# Share of Sc replaced by In needed for a given formation energy in Sc3AlN4 (Pmmm)

For Sc3AlN4 (Pmmm), the aim is to locate the share of Sc replaced by In at which the formation energy equals -1.185 eV/atom within 0.080 eV/atom. The runs below were done with MACE-MPA-0 in MACE. Calculations for this entry are available only at 0, 33.3, 66.7 and 100 %.

The first run, at 100 %, gives -0.016 eV/atom. Too high at the extreme setting, so the next run moves inward. At 33.3 % the result is -1.132 eV/atom. At 33.3 % the calculation gives -1.132 eV/atom, which is close enough to -1.185 eV/atom. In all, two runs were needed.